## Selecting from films with (100) faces by ionisation energy

The question is which of 14 films with (100) faces reaches an ionisation energy of 5.24 eV, within 0.09 eV. We answer it by calculating one candidate after the other with PBEsol in Quantum ESPRESSO. We start from values of band gap that were already calculated for every candidate:

| candidate | crystal structure | film | band gap (eV) |
|---|---|---|---|
| HfSiO4(100) | P4/nbm | 10.1 Å | 4.05 |
| Hf2Ti2SO7(100) | – | 8 Å, S at the surface | 2.85 |
| Be4CdSe5(100) | I-4m2 | 5.6 Å | 0.78 |
| Hf3Ti2O10(100) | – | 9 Å, Ti at the surface | 1.56 |
| BaZrS3(100) | Pnma | 10.6 Å | 0.94 |
| AlIn4As5(100) | I-4m2 | 8.5 Å | 0.92 |
| CdAg2SiTe4(100) | I-42m | 12.5 Å | 0.81 |
| Al2Ga2InP5(100) | I-4m2 | 5.9 Å | 0.16 |
| SrHfO3(100) | I4/mcm | 5.7 Å | 3.70 |
| Mg3Br4F2(100) | I4/mmm | 15.4 Å | 3.47 |
| ZnCdO2(100) | Pmn2_1 | 8.5 Å | 0.74 |
| ScInO3(100) | C2/m | 17.2 Å | 2.11 |
| Al2In3As5(100) | Imm2 | 6.3 Å | 0.44 |
| Al3Ga2As3P2(100) | Imm2 | 4.0 Å | 1.74 |

We let earlier results for films with (100) faces guide the choice. In those, a larger band gap mostly came with a higher ionisation energy.

Our first candidate, ScInO3(100), has an ionisation energy of 6.21 eV.

Since we are above the target, we choose a crystal with a smaller band gap. ZnCdO2(100), at 0.74 eV, gives 5.81 eV.

The result is above the target. We therefore try Al2Ga2InP5(100), with a smaller band gap of 0.16 eV, and obtain 5.29 eV.

This value is within the tolerance, so this crystal is the one we wanted.